This exercise looks for a linear thermal expansion coefficient at 300 K of 9.85 ×10⁻⁶/K, within 0.30 ×10⁻⁶/K, among 15 crystals of space group R-3 that contain oxygen. Candidates are run one after the other with PET-OMAD-S in UPET.

The table below lists the shear modulus of each candidate from earlier calculations.

| candidate | shear modulus (GPa) |
|---|---|
| MgTiO3 | 87 |
| CdTiO3 | 49 |
| NaLiN2O6 | 18 |
| ZnGeO3 | 53 |
| MgSiO3 | 125 |
| ZnSiO3 | 70 |
| ZrCdO3 | 44 |
| MgSnO3 | 76 |
| KSbO3 | 32 |
| ZnCdC2O6 | 43 |
| NaSbO3 | 35 |
| MgCdC2O6 | 48 |
| CdGeO3 | 53 |
| CaMgC2O6 | 45 |
| MgSnB2O6 | 87 |

For crystals of space group R-3 that contain oxygen, earlier results link a higher shear modulus to a smaller linear thermal expansion coefficient at 300 K in most cases. The choice of candidates follows this rule. The first candidate is CaMgC2O6. Its linear thermal expansion coefficient at 300 K comes out as 8.58 ×10⁻⁶/K. This is too low, so the next candidate has a lower shear modulus: ZnCdC2O6, with 43 GPa. It gives 9.97 ×10⁻⁶/K. The search ends with this crystal, which meets the target after two runs.